### Finding a crystal of the desired mean nearest-neighbour distance among crystals that contain silver

The question was which of 14 crystals that contain silver had a mean nearest-neighbour distance of 2.939 Å, within 0.030 Å. The mean nearest-neighbour distance was calculated with LDA in CP2K 2026.2, one candidate at a time.

Before the search, the mean atomic mass of every candidate was available. These values are listed in the table that follows.

```
candidate              mean atomic mass (u)
CsKInAgBr6 (F-43m)                    87.41
Y2ScAg3O6 (C2/m)                      53.53
AgBiS2 (R-3m)                         95.24
Ni2AgGe (Heusler)                     74.47
AgSbO3 (R-3)                          55.53
AgF (rock salt)                       63.43
Ti2CuAg (P4mm)                        66.79
TiAg (P4/nmm)                         77.87
MgAgAs (half-Heusler)                 69.03
In2NiCu2Ag3 (R3m)                     92.38
GaAg2 (P-62m)                         95.15
NiCu4AgSn2 (Pm)                       82.27
CsRbAgBiBr6 (P4mm)                   101.47
InCuAgSn (P3m1)                      101.24
```

Previous results had indicated that, among crystals that contain silver, a higher mean atomic mass usually meant a larger mean nearest-neighbour distance, and candidates were chosen with this in view.

Starting with MgAgAs, the calculation gave 2.670 Å.

Since the result was too low, the search moved to CsKInAgBr6, a crystal with a higher mean atomic mass of 87.41 u. Its value was 2.896 Å.

A straight line through the two most recent results met the target at a mean atomic mass of about 90.91 u. Since In2NiCu2Ag3 came nearest with 92.38 u, it was taken next and gave 2.589 Å.

The result for In2NiCu2Ag3 moved away from the target, against the rule of thumb, so the mean atomic mass was not all that counted. The search went on. As the value was below the target, CsRbAgBiBr6 was calculated next, having a higher mean atomic mass, 101.47 u. It gave 2.934 Å.

This crystal was therefore the one sought, and the search ended after four runs.